### Films that contain zirconium screened by ionisation energy

Of 13 films that contain zirconium, one with an ionisation energy of 4.619 eV, within 0.100 eV, is sought. Each candidate is calculated in turn with PBE in GPAW. Structural relaxation was done separately, with PBEsol.

Band gap of the candidates, from earlier calculations:

```json
[
  {"candidate": "ZrS2(010)", "crystal structure": "P2_1/c", "film": "6.3 Å", "band gap (eV)": 0.875},
  {"candidate": "ZrSiC2(10-10)", "crystal structure": "P6_3mc", "film": "14.2 Å", "band gap (eV)": 0.196},
  {"candidate": "Zr3Hf2O10(001)", "crystal structure": "–", "film": "8 Å, Hf at the surface", "band gap (eV)": 3.054},
  {"candidate": "ZrNF(110)", "crystal structure": "half-Heusler", "film": "9.1 Å", "band gap (eV)": 2.889},
  {"candidate": "ZrO2(100)", "crystal structure": "P4_2/nmc", "film": "14.3 Å", "band gap (eV)": 3.287},
  {"candidate": "ZrTiS4(010)", "crystal structure": "P2_1/m", "film": "3.7 Å", "band gap (eV)": 1.405},
  {"candidate": "ZrSiO4(100)", "crystal structure": "I-4m2", "film": "3.7 Å", "band gap (eV)": 3.781},
  {"candidate": "ZrHf2O6(010)", "crystal structure": "–", "film": "8 Å, Zr at the surface", "band gap (eV)": 1.915},
  {"candidate": "Zr2Hf3O10(100)", "crystal structure": "–", "film": "9 Å, Zr at the surface", "band gap (eV)": 2.957},
  {"candidate": "Zr4HfO10(101)", "crystal structure": "I4/m", "film": "8.5 Å", "band gap (eV)": 3.795},
  {"candidate": "ZrSe2(100)", "crystal structure": "Pca2_1", "film": "6.7 Å", "band gap (eV)": 0.772},
  {"candidate": "ZrHfSe4(100)", "crystal structure": "I-4m2", "film": "10.5 Å", "band gap (eV)": 0.518},
  {"candidate": "Zr3Sn2O10(001)", "crystal structure": "–", "film": "8 Å, Sn at the surface", "band gap (eV)": 1.531}
]
```

Trend for films that contain zirconium from earlier results: larger band gap, mostly higher ionisation energy. The candidates are chosen accordingly. Starting with ZrSiO4(100), the ionisation energy comes out as 7.307 eV. Since the last result is too high, the next candidate has a smaller band gap: ZrS2(010), at 0.875 eV, giving 4.375 eV. A straight line through the last two results puts the target at a band gap of about 1.117 eV. Nearest among those left: ZrTiS4(010) (1.405 eV), which gives 6.341 eV. The search stops here with no crystal found for the target of 4.619 eV. By the rule of the search and the results so far, the band gap must lie between 0.875 eV and 1.405 eV, but every untried candidate lies outside this range. The closest result was that of ZrS2(010), 4.375 eV. Total: three runs.